Which strain along [010] under uniaxial stress gives Na2Bi2SeS3 (Imm2) a minimum direct gap of 1.08 eV, within 0.01 eV? Runs with HSE06@PBE in GPAW are used to find it. Before these calculations, all structures had been relaxed with PBE. Runs are available only at -3.6, -2.4, -1.2 and 0 %.

Run one is at −1.2 % and gives 1.22 eV. The value is above the target. The direction is not yet known. A second run at −3.6 % gives 0.97 eV. A straight line through the last two results meets the target near −2.5 %. The run at −2.4 % gives 1.08 eV. This is within the tolerance of the target, so the search stops.

All runs are listed below in the order they were made.

| strain (%) | minimum direct gap (eV) |
|---|---|
| −1.2 | 1.22 |
| −3.6 | 0.97 |
| −2.4 | 1.08 |